Search over share of Ca replaced by Mg for a prescribed mean nearest-neighbour distance of CaO (rock salt)

The aim here is to find the share of Ca replaced by Mg for which CaO (rock salt) has a mean nearest-neighbour distance of 2.270 Å, to within 0.010 Å. Calculations were carried out with VASP at the PBEsol level. Runs are available at 0, 25, 50, 75 and 100 % and at no other settings.

A calculation at 75 % gives a value of 2.197 Å. The value is too low. A further run at 25 % was needed to determine the direction of the trend, and gives 2.331 Å. The last two values, joined by a straight line, point to about 48 %. Since 50 % is the closest available setting, it was used next and gives 2.268 Å. As this falls within the tolerance, the search stops, having taken three runs in total.